Here's a search for the biaxial strain in the (010) plane at which VReMo2S8 (Pmm2) has a volume per atom of 16.925 Å³ (tolerance 0.070 Å³). All runs are r2SCAN+D3(BJ), done in GPAW 26.7.0. We can only run at -2.4, -1.2, 0, +1.2 and +2.4 %, which means the closest match among those is the best we can report.

At 0 %, the first calculation comes out at 17.280 Å³. The value so far is too high. Since stretching a crystal usually gives it more volume, the next setting to try is -2.4 %, which gave 16.586 Å³. Going by a straight line through the previous two points, the target should be near -1.2 %. At -1.2 %, the nearest setting on offer, the result is 16.922 Å³. Good enough, as it's inside the tolerance, and the search ends there.